A target volume per atom of 12.11 Å³, with a tolerance of 0.01 Å³, is set for TiAlNi4 (F-43m). The required biaxial strain in the (001) plane is located by calculations with CHGNet 0.3.0 in the chgnet package. Runs are possible only at the following settings: -2.4, -1.6, -0.8 and 0 %.

At 0 %, a value of 12.16 Å³ is obtained in the first run. The value obtained so far is too high. Since stretching a crystal usually gives it more volume, -0.8 % was run next, and 12.10 Å³ was obtained. The tolerance is met, and the search is concluded after two runs.